The task here is to find the biaxial strain in the (0001) plane at which the volume per atom of Al5Ni2 (R-3m) comes to 13.46 Å³, within 0.02 Å³. We answer it by calculation with LDA in VASP 6.6.1. We are restricted to the settings -0.8, 0, +0.8 and +1.6 %, since these are the only ones for which calculations can be run.

A first calculation at 0 % yields 13.60 Å³.

The value so far is too high. Since stretching a crystal usually gives it more volume, the next setting lies on the side that corrects this, and it is -0.8 %. It gives 13.45 Å³.

The run at -0.8 %, giving 13.45 Å³, meets the target of 13.46 Å³. In all, two runs were needed.

Exactly 13.46 Å³ would lie, by interpolation between the runs, at about -0.747 %.